The task is to find the pressure at which Sn (diamond) has a volume per atom of 33.341 Å³, allowing a deviation of 0.050 Å³. To do so, we perform calculations with GFN1-xTB in tblite 0.8.0. In the present case, a calculation can be run at 0, 0.5, 1, 1.5 and 2 GPa only.

Our starting point is 0 GPa, which gives 34.430 Å³. The value so far is too high. We know that pressure lowers the volume per atom, so the next setting to try is 1 GPa. It gives 33.864 Å³. If we draw a straight line through the last two runs, it meets the target at roughly 1.92 GPa. We therefore take the nearest available setting, 2 GPa, and obtain 33.344 Å³. The result meets the target of 33.341 Å³ within the tolerance, and no further runs are needed.

The following table summarizes the runs discussed so far, arranged in the sequence in which they were performed.

| pressure (GPa) | volume per atom (Å³) |
|---|---|
| 0 | 34.430 |
| 1 | 33.864 |
| 2 | 33.344 |